Which of 12 crystals of four elements has a band gap of 1.483 eV, within 0.100 eV? Candidates are calculated one by one, using RPBE in PySCF 2.15.1. Before these calculations, all structures had been relaxed using PBE.

Known values of mean atomic mass for the candidates are as follows.

```
candidate   structure  mean atomic mass (u)
YAlInN3          P3m1                    45
LaYAl2O6       P4/mmm                    38
SnBiSbTe4          P2                   137
LaScAl2O6         R32                    33
CsGeI2Br         Fmmm                   108
BaZr2SnO6        Amm2                    53
BaSrTi2O6        P4mm                    42
LuYAl2O6       P4/mmm                    41
LaGdPt2Bi2      P-4m2                   184
Ba2ZrTiO6        Pmm2                    51
Cd2BiPTe6        P31m                   123
ScAl3Ga2N6       P3m1                    29
```

Past results for crystals of four elements suggest that a higher mean atomic mass mostly means a smaller band gap, and this is used to guide the search. The first calculation, for LuYAl2O6, yields 3.049 eV. Being too high, this points towards a higher mean atomic mass. The candidate CsGeI2Br, with a mean atomic mass of 108 u, gives 1.419 eV. The result lies within tolerance of the target of 1.483 eV, so the search closes with this crystal.